The aim is to find the pressure at which the lattice parameter c of HgSiN2 (P3m1) reaches 5.9176 Å, within 0.0040 Å. This is determined by calculations with PBE in the unnamed code. No settings other than 0, 2.5, 5, 7.5 and 10 GPa are accessible to calculation.

The initial run is made at 0 GPa and gives 5.9585 Å. At this stage the result was too high. It is known that pressure usually shortens the lattice parameters. Accordingly, the search moved to 2.5 GPa, where the calculated value was 5.9376 Å. A linear estimate from the last two runs places the target near 4.9 GPa. The closest available setting is 5 GPa, which gives 5.9186 Å. This result lies within the tolerance, and the search ended.

The following table gives all runs in order of execution.

```
pressure (GPa),c (Å)
0,5.9585
2.5,5.9376
5,5.9186
```